Using PBEsol+D3 in GPAW, we calculate the formation energy of 8 crystals that contain indium one at a time until one reaches -1.657 eV/atom, within 0.070 eV/atom.

Earlier calculations give the mean nearest-neighbour distance of each candidate, as listed in the following table.

| candidate | structure | mean nearest-neighbour distance (Å) |
|---|---|---|
| In2O3 | R-3c | 2.120 |
| In2BiSb | P-4m2 | 2.824 |
| AlGaInP3 | P3m1 | 2.388 |
| AlGaInN3 | P3m1 | 1.953 |
| In2BiAs | P-4m2 | 2.705 |
| AlInO3 | R3c | 1.932 |
| GaInSe2 | P-3m1 | 2.543 |
| GaIn3P4 | P-43m | 2.438 |

Among crystals that contain indium, a larger mean nearest-neighbour distance has mostly gone together with a higher formation energy in earlier results, and the search makes use of this.

A first calculation on In2BiSb yields -0.008 eV/atom.

This is too high, so a crystal with a smaller mean nearest-neighbour distance is chosen next: In2O3, with a mean nearest-neighbour distance of 2.120 Å. It gives -1.693 eV/atom.

That crystal meets the target within the tolerance, so the search concludes here, having taken two runs.